Goal: among 12 sheets that contain aluminium, find one with an ionisation energy of 5.153 eV within 0.100 eV. Each candidate is calculated in turn with rev-vdW-DF2 using VASP. The band gap of each candidate is known from earlier calculations, as listed below.

```
candidate           form  band gap (eV)
AlPN2           2 layers            1.5
Mg2Al2Se5       2 layers            1.2
AlTlBr4         2 layers            2.6
Al2InTlBr8  single layer            2.4
ScAlCl6     single layer            3.8
AlIn2Se3        2 layers            1.3
AlCl3           2 layers            5.3
AlHO2           5 layers            4.1
AlClO           2 layers            5.7
AlSe            5 layers            1.3
Al2Ge2S5    single layer            0.1
Cr3AlCl4O4  single layer            0.9
```

For sheets that contain aluminium, a larger band gap has mostly gone with a higher ionisation energy in earlier results. The choice is guided by that.

The first candidate is AlClO, and its ionisation energy comes out as 7.996 eV.

Above target, so the search moves to a smaller band gap: Mg2Al2Se5 at 1.2 eV gives 5.120 eV.

This crystal is the one sought, matching 5.153 eV. The search ends after two runs.